This section looks for the share of S replaced by Se at which SrS (rock salt) has a lattice parameter a of 6.027 Å. A deviation of 0.010 Å is allowed. The calculations use PBEsol in Quantum ESPRESSO. The calculations can only be done at 0, 25, 50, 75 and 100 %.

The first run, at 50 %, gives 6.086 Å. This value is too high. One run does not show which way to go. So a second run is made at 0 %. It gives 5.968 Å. A linear estimate from the last two runs puts the target near 25 %. The closest setting I can use is 25 %. The result there is 6.028 Å. This value is close enough to 6.027 Å. No further runs are needed.